A chosen band gap for YScGaN3 (P3m1), reached by varying the biaxial strain in the (0001) plane

We look for the biaxial strain in the (0001) plane that brings the band gap of YScGaN3 (P3m1) to 2.236 eV (tolerance 0.008 eV), calculating with GLLB-SC in GPAW 26.7.0. All structures had been relaxed with PBE before these calculations. Calculations can be done at -3, -2, -1 and 0 % and at no other setting.

A first run at 0 % comes out at 2.392 eV. We started at the end of the range, and the result came out too high. That leaves settings on one side only. Next is −1 %, which gives 2.353 eV. Closer, but not there yet. We continue to −3 % and get 2.231 eV. That matches 2.236 eV within the tolerance, so no more runs are needed.